At what biaxial strain in the (0001) plane does the volume per atom of KMo3S3 (P6_3/m) reach 20.174 Å³, to within 0.030 Å³? We answer this with calculations using PBEsol in VASP 6.6.1. We are restricted to the settings -1.5, -1, -0.5 and 0 %, since runs are possible at these and at no others.

A first calculation at 0 % yields 20.793 Å³. Our value is too high at this stage. Since stretching a crystal usually gives it more volume, the next setting to try is −1 %, and it gives 20.375 Å³. The straight line through the last pair of points crosses the target at about −1.48 %, so the next run is at −1.5 %, the nearest setting. It yields 20.177 Å³. This is within the tolerance, so the search stops here.

The runs described above are listed in the table below, in the order in which they were carried out.

```
strain (%)  volume per atom (Å³)
0                         20.793
−1                        20.375
−1.5                      20.177
```